Looking for the biaxial strain in the (0001) plane that puts the density of states near the Fermi level of CoO (R-3m) at 0.85 states/eV per atom to within 0.01 states/eV per atom, using PBE calculations in VASP. The available settings are limited to -3, -2, -1 and 0 %, and the answer must be sought among these.

At -1 % the first run comes out at 0.94 states/eV per atom. Too high so far. To see which direction helps, a second run at -2 %: 0.90 states/eV per atom.

The linear estimate says about -3.3 %. We ran the nearest available setting, -3 %, and got 0.85 states/eV per atom. That is within the tolerance, so the search stops here after three runs.